### Dependence of the density of Zr2TiSe5S (Cm) on strain along [010] under uniaxial stress

Sought: the strain along [010] under uniaxial stress that gives Zr2TiSe5S (Cm) a density of 5.114 g/cm³ ± 0.005 g/cm³. Method: r2SCAN+D3(BJ). Program: VASP. Calculations are available only at -1, 0, +1 and +2 %.

The search begins at +1 % with a result of 5.050 g/cm³. It is known that stretching a crystal usually lowers its density. As the value so far is too low, the search continued with 0 %. The result was 5.082 g/cm³. A straight line through the last two results puts the target near -1.0 %. At -1 %, the nearest setting available, the value is 5.111 g/cm³. This is within the tolerance of the target, and the search ends.